Finding the biaxial strain in the (001) plane that gives NbCoRhRu (Pmmm) a target density of states near the Fermi level

Task: find the biaxial strain in the (001) plane at which the density of states near the Fermi level of NbCoRhRu (Pmmm) reaches 0.977 states/eV per atom, within 0.006 states/eV per atom. Each run calculates the density of states near the Fermi level with LDA in SIESTA. The structures were relaxed beforehand with PBEsol. Only the settings 0, +1.5, +3 and +4.5 % are available for runs.

Starting at 0 %, the result is 0.916 states/eV per atom.

The first run used an end of the available range and gave a value below the target. Only settings on one side remain, so +3 % is run next. It gives 0.980 states/eV per atom. The tolerance is met, which completes the search after two runs.